The aim is to find, among 13 crystals that contain manganese, one with a mean nearest-neighbour distance of 2.45 Å, within 0.01 Å. Candidates are calculated one after the other with TPSS in VASP 6.6.1. Candidates, with their mean atomic mass as already known:

| candidate | mean atomic mass (u) |
|---|---|
| MnCo (CsCl type) | 56.94 |
| MnNiPdPt (Pmmm) | 103.78 |
| Mn2CoNi (P4/mmm) | 56.88 |
| MnAlCo2 (Heusler) | 49.95 |
| MnRh2Sn (Heusler) | 94.87 |
| MnAlNi2 (Heusler) | 49.83 |
| MnNiP (P-62m) | 48.20 |
| MnGaNi2 (Heusler) | 60.51 |
| MnSe (I-4m2) | 66.95 |
| Mn2CoPt (P4/mmm) | 90.97 |
| MnGaPt2 (Heusler) | 128.71 |
| MnZn3 (Cu3Au type) | 62.77 |
| YMn6Ge6 (P6/mmm) | 65.72 |

Earlier results for crystals that contain manganese show that those with a higher mean atomic mass mostly have a larger mean nearest-neighbour distance. This guides the choice of candidates. For Mn2CoNi, the first candidate, the mean nearest-neighbour distance is 2.47 Å. The result exceeds the target. Next comes MnAlCo2, whose mean atomic mass is lower at 49.95 u. Result: 2.44 Å. With this result inside the tolerance, the crystal is identified and the search is complete after two runs.